This section determines the shear strain between [001] and [100] for which In2AsP (P-4m2) attains a band gap of 0.46 eV, to within 0.01 eV, using r2SCAN calculations in VASP. The calculations are possible at the settings 0, +2.25, +4.5 and +6.75 % and at no others.

The first calculation, at 0 %, gives 0.53 eV. The search began at one of the two extreme settings, and the value obtained there was too high. This leaves only the settings on a single side as options, and +4.5 % was run next. It gave 0.38 eV.

A straight line through the last two results reaches the target at about +2.1 %. The nearest available setting is +2.25 %, which gives 0.46 eV. This result lies close enough to the target, so no further runs are needed.